Among 12 point defects in crystals that contain silicon, a crystal with a maximum gap near the Fermi level of 4.2 eV (tolerance 0.2 eV) was sought. Each candidate was calculated in turn with r2SCAN+D3(BJ)-ATM in the unnamed code. The table below records the change in volume per atom of each candidate, as obtained in earlier calculations.

<table>
<tr><th>candidate</th><th>crystal structure</th><th>defect</th><th>change in volume (%)</th></tr>
<tr><td>Si3GeO8</td><td>Cmmm</td><td>F-doped, cell of 48 atoms</td><td>1.81</td></tr>
<tr><td>SiO2</td><td>P4_2/mnm</td><td>Zn-doped, cell of 24 atoms</td><td>3.90</td></tr>
<tr><td>SrCu2SiS4</td><td>I-42m</td><td>In-doped, cell of 32 atoms</td><td>2.02</td></tr>
<tr><td>Si5GeC4</td><td>I-4</td><td>Sn-doped, cell of 40 atoms</td><td>2.29</td></tr>
<tr><td>SiGe5N8</td><td>Pm</td><td>In-doped, cell of 28 atoms</td><td>3.57</td></tr>
<tr><td>SiS2</td><td>P2_1/c</td><td>Ga-doped, cell of 36 atoms</td><td>0.05</td></tr>
<tr><td>CdSiAs2</td><td>I-42d</td><td>Au-doped, cell of 40 atoms</td><td>-0.63</td></tr>
<tr><td>InSiTe3</td><td>P-31m</td><td>Bi-doped, cell of 30 atoms</td><td>-0.20</td></tr>
<tr><td>SiC</td><td>zinc blende</td><td>P-doped, cell of 54 atoms</td><td>-0.49</td></tr>
<tr><td>Ag2HgSiTe2Se2</td><td>C2</td><td>Cu-doped, cell of 32 atoms</td><td>-1.81</td></tr>
<tr><td>Mg2SiO4</td><td>P-3m1</td><td>25% In</td><td>4.01</td></tr>
<tr><td>In2Si2O7</td><td>Fd-3m</td><td>Ge-doped, cell of 44 atoms</td><td>1.25</td></tr>
</table>

The candidates were ordered using a trend found in earlier results for point defects in crystals that contain silicon: those with a larger change in volume per atom mostly had a larger maximum gap near the Fermi level.

The search started with Zn-doped SiO2, which gave 6.3 eV. To bring the value down, a smaller change in volume per atom was needed. F-doped Si3GeO8, at 1.81 %, was calculated and returned 4.0 eV. This crystal satisfied the criterion, and the search was closed.